# Pressure required for a target lattice parameter c in Ga2CO (P3m1)

Target: a lattice parameter c of 5.249 Å for Ga2CO (P3m1), within 0.008 Å. Variable: pressure. Method: PBE in VASP. Runs are available only at 0, 2.5, 5, 7.5 and 10 GPa.

The search begins at 0 GPa, with a result of 5.318 Å. The last result was too high. Given that pressure usually shortens the lattice parameters, 2.5 GPa is chosen next. It yields 5.273 Å. From a straight line through the two latest results, the target is expected near 3.8 GPa. At 5 GPa, the nearest setting available, the result is 5.232 Å. The search ends without a match. Settings 2.5 GPa and 5 GPa are adjacent and bracket the target of 5.249 Å. Neither result is within tolerance. Closest: 5 GPa, with 5.232 Å. A straight line between them gives about 4.0 GPa.